Using PBEsol in the unnamed plane-wave code, we searched among 15 films with (10-10) faces for one whose maximum atomic spin moment is 1.906 μB, allowing a deviation of 0.080 μB, and calculated the candidates one by one. For each of the candidates, the mean nearest-neighbour distance is available from previous calculations, as shown below.

```
candidate           crystal structure                     film  mean nearest-neighbour distance (Å)
CrF3(10-10)                      R-3c                    7.1 Å                                1.833
Ba2TiMnSe5S(10-10)                  –   12 Å, S at the surface                                2.568
CrFe2(10-10)                    P-3m1                   13.7 Å                                2.367
Ti2Cr2Sb3P(10-10)                   –   14 Å, P at the surface                                2.615
TiCrSb2(10-10)                  P-3m1                   10.5 Å                                2.702
FeSn(10-10)                    P6/mmm                   12.0 Å                                2.573
EuIn2Bi2(10-10)                 P-3m1                    9.2 Å                                3.051
MgCo2(10-10)                 P6_3/mmc                    4.1 Å                                2.411
HfMnGe(10-10)                   P-62m                   11.3 Å                                2.544
Ti2Cr2Sb3As(10-10)                  –  14 Å, As at the surface                                2.644
TiCoGe(10-10)                   P-62m                    5.3 Å                                2.435
CrAg2O2(10-10)                  P-3m1                    7.6 Å                                2.034
Co3Ni2Ir(10-10)                 P-3m1                    8.8 Å                                2.414
Co2Rh(10-10)                    P-3m1                    6.7 Å                                2.437
Zr2MoN3(10-10)                      –   8 Å, Mo at the surface                                2.176
```

The selection was guided by the trend seen earlier for films with (10-10) faces, in which a larger mean nearest-neighbour distance mostly comes with a larger maximum atomic spin moment.

1. For MgCo2(10-10), the first candidate, the maximum atomic spin moment turned out to be 1.645 μB.
2. With the value below the target, we moved to Co2Rh(10-10), whose mean nearest-neighbour distance of 2.437 Å is larger, and found 1.887 μB.

That matches the target of 1.906 μB, and the search was complete.